## Band gap of crystals that contain sulfur: locating a target value

Problem: which of 14 crystals that contain sulfur has a band gap of 1.213 eV, within 0.080 eV? The band gap is calculated with PBEsol in GPAW, one candidate at a time. Earlier calculations give the formation energy for each candidate, as listed below.

```
candidate	formation energy (eV/atom)
ZnCu2SiS4 (Pmn2_1)	-0.595
Cd3Cu3SeS5 (Cm)	-0.337
TiAg4S4 (I-42m)	-0.477
CdSn2Se2S (P3m1)	-0.448
NaLi2Y3S6 (C2/m)	-1.913
NaInS2 (I-42d)	-0.879
MnZnS2 (P-3m1)	-0.467
Ga2GeS (I-42d)	-0.308
Mg3Hg3Se4S2 (Cm)	-0.744
Mg4Pb4SeS7 (Cm)	-0.863
VBS4 (I-4)	-0.430
GePbSeS3 (P1)	-0.151
ReWTeS9 (P3m1)	0.169
Mg2SeSO8 (Amm2)	-1.742
```

The choice is guided by earlier results for crystals that contain sulfur: in these, a higher formation energy mostly comes with a smaller band gap.

1. The first candidate is Mg3Hg3Se4S2. Its band gap comes out at 0.472 eV.
2. Too low. Next is a crystal with a lower formation energy, namely NaInS2 (−0.879 eV/atom), which gives 1.955 eV.
3. The linear estimate from the last two results is a formation energy of about −0.811 eV/atom. The closest remaining candidate is Mg4Pb4SeS7, at −0.863 eV/atom, which gives 1.241 eV.

Mg4Pb4SeS7 meets the target with 1.241 eV, after three runs.